Calculations with r2SCAN in the unnamed plane-wave code were used to find which of 12 crystals of two elements has a maximum zone-centre phonon frequency without LO shift of 205.99 cm⁻¹, within 30.00 cm⁻¹. We calculated one candidate at a time. The mean nearest-neighbour distance of each candidate is known from earlier calculations and is listed below.

```
candidate   structure  mean nearest-neighbour distance (Å)
TiS2           rutile                                2.369
SiO2           P3_221                                1.612
PaCl4        I4_1/amd                                2.682
NbN         rock salt                                2.206
Si7Ge5           P3m1                                2.384
SnO2             C2/m                                1.988
CrPt3      Cu3Au type                                2.755
Ag3Au      Cu3Au type                                2.903
GaN               R3m                                1.947
HfMo        CsCl type                                2.866
VC          rock salt                                2.072
MgCl2          rutile                                2.489
```

The search is guided by a trend seen in earlier results for crystals of two elements. In these, a larger mean nearest-neighbour distance is mostly accompanied by a lower maximum zone-centre phonon frequency without LO shift.

The first calculation, for MgCl2, gave 315.17 cm⁻¹. With the result above the target, we turned to PaCl4, whose mean nearest-neighbour distance of 2.682 Å is larger. It yielded 318.44 cm⁻¹. The value for PaCl4 moved away from the target, which the rule of thumb did not predict. Other factors besides the mean nearest-neighbour distance are involved. Since the value was above the target, we chose a crystal with a larger mean nearest-neighbour distance. The choice was HfMo, at 2.866 Å, which gave 178.53 cm⁻¹. It is therefore the crystal that was looked for. The search required three runs.